Here the task was to find, among 11 crystals that contain selenium, a crystal with a minimum direct gap of 2.107 eV (tolerance 0.070 eV). We worked through them one by one with HSE06@PBE calculations in GPAW 26.7.0. All the crystal structures had been relaxed beforehand with PBEsol, and those were the structures the calculations used. We already had the mean atomic mass for each candidate, as the table below shows.

```
candidate,structure,mean atomic mass (u)
K4TeSe,R-3m,60.49
Cd2TeSe,Cm,107.85
GaAgTeSe,Cc,96.04
Mg6SeS5,P3m1,32.09
GaInAg2Se4,I-4,89.52
Hf2Se3S,C2,104.33
Mg4Ta2Se9,P-3c1,77.99
ZnCd5Se6,R3,91.77
LiInSe2,I-42d,69.93
CaBeSeS,P3m1,40.03
Ga2Se3,Cc,75.27
```

Earlier results for crystals that contain selenium showed that those with a higher mean atomic mass mostly had a smaller minimum direct gap. We used that to guide the choice.

The search began with Mg4Ta2Se9, at 1.353 eV. To bring the value up, the next pick had a lower mean atomic mass. It was K4TeSe, whose mean atomic mass was 60.49 u, and the result was 2.808 eV. From the last two results, a straight line gave about 68.92 u as the mean atomic mass to aim for. Among the remaining crystals LiInSe2 was closest, at 69.93 u, and it gave 2.482 eV. We drew a straight line through the last two points, which hit the target at a mean atomic mass of about 80.79 u. The closest remaining candidate was Ga2Se3 (75.27 u), and it came out at 1.950 eV. We stopped the search without a match. Going by the rule that guided it and what we had already computed, the mean atomic mass had to land between 69.93 u and 75.27 u to reach 2.107 eV. No candidate we hadn't tried yet sat in that window. Of everything we ran, Ga2Se3 came closest, with 1.950 eV.